The goal here is to find, among 13 crystals of two elements, one with an extinction coefficient at 589 nm of 1.0, within 0.1. Candidates were calculated one after another with rev-vdW-DF2 in VASP 6.6.1. Earlier calculations give the following values of band gap for the candidates.

| candidate | band gap (eV) |
|---|---|
| SiSe2 (CdI2 type) | 0.317 |
| SiO2 (CdI2 type) | 5.961 |
| GeH4 (P2_12_12_1) | 5.613 |
| GeH4 (C2/c) | 1.502 |
| Se2C (P6_3/mmc) | 0.000 |
| SiS2 (CdI2 type) | 1.318 |
| Se2C (Cmce) | 1.725 |
| ZrS2 (CdI2 type) | 0.740 |
| Sn2O3 (R-3) | 2.441 |
| Te2C (Cmce) | 0.231 |
| CO2 (Cmce) | 6.377 |
| SnS (Cmcm) | 0.327 |
| GeH4 (Pmma) | 0.000 |

Within crystals of two elements, the band gap and the extinction coefficient at 589 nm have mostly moved in opposite directions in earlier results: a larger band gap, a lower extinction coefficient at 589 nm. That helps decide where to look.

The search begins with SiS2, which gives 0.0. Below the target, so the search turns to a smaller band gap. For Se2C (P6_3/mmc), with a band gap of 0.000 eV, the result is 2.6. The last two results, joined by a straight line, suggest a band gap of about 0.811 eV. The nearest candidate still available is ZrS2 at 0.740 eV. It gives 1.7. After three runs, the search stops without a match. Going by the results so far and the rule that guided the search, the crystal we want should have a band gap between 0.740 eV and 1.318 eV, but none of the candidates not yet computed falls in that range. The closest result came from ZrS2, at 1.7.